Here, PBE calculations in VASP 6.6.1 locate the pressure that gives Na2S (P6_3/mmc) a lattice parameter a of 4.482 Å to within 0.009 Å. Runs are possible at 0, 2, 4 and 8 GPa only.

The first run, at 0 GPa, gives 4.659 Å. The value so far is too high. Since pressure usually shortens the lattice parameters, the search moves to 2 GPa, which gives 4.606 Å. A straight line through the two latest results meets the target near 6.7 GPa. The closest available setting is 8 GPa, which gives 4.481 Å. The value falls within the tolerance of the target, which ends the search.